Question: at which number of layers does the electron affinity of ZrSe2 (CdI2 type) reach 4.831 eV, within 0.006 eV? We answer this with HSE06@PBE calculations in GPAW 26.7.0. We did not relax the structures again here. They had already been relaxed with rev-vdW-DF2. The list of possible settings is fixed: 1, 2, 3 and 4 layers. Runs at other settings are not possible.

The search begins at 2 layers, with a result of 4.775 eV. This is too low. One run does not show which way to go, so we try 4 layers next. It gives 4.831 eV. This matches 4.831 eV within the tolerance. No further runs are needed.